Question: what pressure gives PbTiO3 (I4/mcm) a density of 8.73 g/cm³, within 0.03 g/cm³? The runs below use PET-OMAD-S as implemented in UPET. The settings I can compute are limited to 0, 4, 8, 12 and 16 GPa.

I start at 16 GPa and obtain 9.02 g/cm³. Result so far: too high. It is known that pressure raises the density, which points to 12 GPa. That run gives 8.87 g/cm³.

Drawing a straight line through the last two results puts the target near 8.3 GPa. At 8 GPa, the nearest setting, I obtain 8.71 g/cm³. That is within the tolerance, so the search ends here.